## Searching crystals that contain iron for a wanted volume per atom

Here we have 12 crystals that contain iron, and we want the one whose volume per atom is 12.920 Å³, give or take 0.400 Å³. The volume per atom of each candidate gets calculated with PBEsol in the unnamed plane-wave code, one after the other.

The table gives the mean atomic mass for all the candidates, known beforehand.

```
candidate                  mean atomic mass (u)
ZnFe2HgSb4 (P-3m1)                       108.09
Fe4Ni7Pt5 (P-4m2)                        100.60
Mn3FeNi3Pt (P-4m2)                        73.98
Ba2Fe2Se2Cl2O (I4/mmm)                    70.13
Fe2Ni2Ru (R-3m)                           66.03
MnFe3 (Pmma)                              55.62
TiVMnFeO6 (R3)                            30.56
TiMnFeO5 (Amm2)                           29.83
SrFeO3 (cubic perovskite)                 38.29
LiMn2FeO6 (R3)                            26.87
Al2InFe3Co6 (Immm)                        57.49
FeCu (R-3m)                               59.70
```

We can lean on earlier results here. For crystals that contain iron, a higher mean atomic mass mostly comes with a larger volume per atom.

Our first calculation is for ZnFe2HgSb4, which comes to 20.187 Å³. That is too high, so a crystal with a lower mean atomic mass comes next: MnFe3, with a mean atomic mass of 55.62 u. It gives 10.764 Å³. Taking a straight line through the last two results, the target lands at a mean atomic mass near 67.63 u, so we try Fe2Ni2Ru, at 66.03 u, and get 11.352 Å³. If the change between the last two results were linear, the target would sit at a mean atomic mass of about 93.79 u. Among those left, Fe4Ni7Pt5 is closest at 100.60 u. It gives 12.270 Å³. So this is where the search ends up after four runs. From the results so far and the rule we used to steer it, the crystal we want should have a mean atomic mass between 100.60 u and 108.09 u, with 12.920 Å³ as the goal. None of the candidates we haven't tried yet falls inside that range. The closest result was for Fe4Ni7Pt5, at 12.270 Å³.